Task: find the strain along [001] under uniaxial stress that brings the transverse strain of YAlO3 (Pnma) to 0.292 %. The result may deviate by 0.060 %. We compute with PET-OMat-S in UPET. Only the following settings can be computed: -2, -1, +1 and +2 %.

At +1 %, the first run yields -0.278 %.

The value so far is too low. We know that a crystal that is stretched in one direction usually shrinks across it. The next setting is therefore -2 %. It gives 0.602 %.

A linear estimate puts the target at about -0.9 %. The closest setting we can use is -1 %. This yields 0.291 %.

The target of 0.292 % is met within the tolerance. The search stops here.